### Matching a set electron affinity: survey of single layers that contain sulfur

This memo sets out a search among 11 single layers that contain sulfur for an electron affinity of 5.98 eV within 0.08 eV, calculating one candidate at a time with r2SCAN+SOC in the unnamed plane-wave code.

For each candidate, the band gap from previous calculations is tabulated below.

| candidate | band gap (eV) |
|---|---|
| WMoS4 | 1.7 |
| ZrS2 | 1.5 |
| Au2SO4 | 2.0 |
| NbReS4 | 1.2 |
| TiSn3SeS7 | 0.8 |
| Cu2SO4 | 2.4 |
| WS2 | 1.7 |
| TaRhS4 | 0.7 |
| PtS2 | 2.0 |
| TiS2 | 0.3 |
| HfSeS | 1.1 |

For single layers that contain sulfur, previous results indicate that the electron affinity is mostly smaller where the band gap is larger. The choice of the next candidate follows this trend. We began with PtS2, which gives 4.58 eV. Next comes HfSeS, chosen for its smaller band gap of 1.1 eV because the last result was too low, and it yields 5.68 eV. From the last two results, a linear estimate puts the target at a band gap of roughly 0.9 eV. Among those left, TiSn3SeS7 is nearest with 0.8 eV. It yielded 5.97 eV. This is the crystal sought, and the search ends after three runs.